## Choosing a crystal with a set minimum direct gap from a group of crystals that contain indium

This search looked for a crystal among 17 crystals that contain indium with a minimum direct gap of 2.79 eV, within 0.10 eV. The minimum direct gap was computed one candidate at a time, with LAK in VASP. For the geometry, structures that had previously been relaxed with r2SCAN were used.

The mean atomic mass of each candidate was already known and is listed in the following table.

```
candidate	structure	mean atomic mass (u)
CaInAsSe	R3m	77.20
AlGaIn2N4	I-4	47.80
Ga5InP6	Cm	54.11
ScInN2	R-3m	46.95
InAs	zinc blende	94.87
GaInN2	Pmn2_1	53.14
In2HgTe4	I-4	134.38
Sr2TaInO6	P2_1/c	56.70
In8As5P3	Pm	86.63
GaIn2Sb3	Imm2	110.77
ScAl2InO6	Cm	30.97
Ba3In2Se3O3	Imm2	84.23
ScAl2InSe6	Cm	68.76
InAlN2	I-42d	42.45
Sc2In2N3F3	C2	41.86
InHO2	Pmn2_1	36.96
ZnAlInO4	Imma	38.74
```

Since earlier results for crystals that contain indium mostly paired a higher mean atomic mass with a smaller minimum direct gap, this was used to decide which candidate to try.

First, InAs was calculated, giving a minimum direct gap of 0.54 eV. The value was too low. The next candidate therefore had a lower mean atomic mass: InAlN2, with 42.45 u, which gave 2.17 eV. Since the result was below the target, I moved to a lower mean atomic mass and took ScAl2InO6 (30.97 u). This gave 3.66 eV. A linear estimate from the last two results placed the target at a mean atomic mass of about 37.67 u. The nearest candidate left was InHO2 (36.96 u), which gave 2.81 eV. This was the crystal that was being looked for, so the search ended.